The density of Ca3In (Fm-3m) was calculated with SIESTA at the WC level for several values of the biaxial strain in the (001) plane, until a value of 3.125 g/cm³ was reached within 0.004 g/cm³. The search is limited to the values -2, -1, 0, +1 and +2 %, at which calculations can be performed.

A first run at 0 % gave 3.148 g/cm³. The value obtained so far was too high. Since stretching a crystal usually lowers its density, the search moved to +1 %, which gave 3.124 g/cm³.

Agreement within the tolerance was thereby reached after two runs, and the search was ended. Interpolation between the runs places a value of exactly 3.125 g/cm³ at about +0.96 %.